# Matching a required minimum optical phonon frequency among crystals of space group P-4m2 that contain carbon

Task: find which of 13 crystals of space group P-4m2 that contain carbon has a minimum optical phonon frequency of 38 cm⁻¹, within 6 cm⁻¹. Minimum optical phonon frequency is calculated one candidate at a time with PET-OMat-S in UPET.

The table lists the bulk modulus of every candidate, taken from earlier calculations.

| candidate | bulk modulus (GPa) |
|---|---|
| Mg2Co3Ni3C2 | 182.4 |
| Mn3In2Re3C2 | 145.8 |
| Ti3V3Tl2C2 | 150.4 |
| Li2Co3Ni3C2 | 169.7 |
| GePb4C3 | 63.5 |
| V3C2F | 153.2 |
| GeSnPbC | 58.5 |
| Cd2Co3Ni3C2 | 191.5 |
| MoSiC2 | 208.2 |
| TiSi3C4 | 188.8 |
| HfSiC2 | 168.3 |
| Si2GeC | 113.8 |
| Ge3C | 91.6 |

For crystals of space group P-4m2 that contain carbon, earlier results link a higher bulk modulus to a higher minimum optical phonon frequency in most cases. This trend guides which candidate comes next. Starting with MoSiC2, the calculated minimum optical phonon frequency is 213 cm⁻¹. To bring the value down, GeSnPbC (bulk modulus 58.5 GPa, so lower) is tried: 40 cm⁻¹. The result lies within the tolerance, so the search stops at this crystal.